### On the share of In replaced by Bi required for a prescribed formation energy of GaIn3O6 (R3)

Using SIESTA 5.4.2 at the WC level, we search for the share of In replaced by Bi at which the formation energy of GaIn3O6 (R3) equals -1.45 eV/atom within 0.02 eV/atom. Runs could be performed exclusively at 0, 33.3, 66.7 and 100 %, and no intermediate settings were considered.

An initial calculation at 33.3 % yields -1.55 eV/atom. The first value is below the target, and a single point cannot show the trend. A run at 66.7 % therefore follows, giving -1.46 eV/atom. This falls within the tolerance, and the search is accordingly concluded.